At which biaxial strain in the (001) plane does the density of NbGe2 (I4/mmm) come to 8.242 g/cm³, within 0.020 g/cm³? We determine this with r2SCAN in GPAW. Calculations are possible at -1.5, -0.75, 0, +0.75 and +1.5 % and at no intermediate or further settings.

The first run, at -1.5 %, gives 8.331 g/cm³.

The value so far is too high. Since stretching a crystal usually lowers its density, the next run moves to 0 %, which gives 8.139 g/cm³.

A straight line through the last two runs reaches the target at about -0.80 %. The nearest available setting is -0.75 %, and it gives 8.235 g/cm³.

The result meets the target within the tolerance, and the search stops after three runs.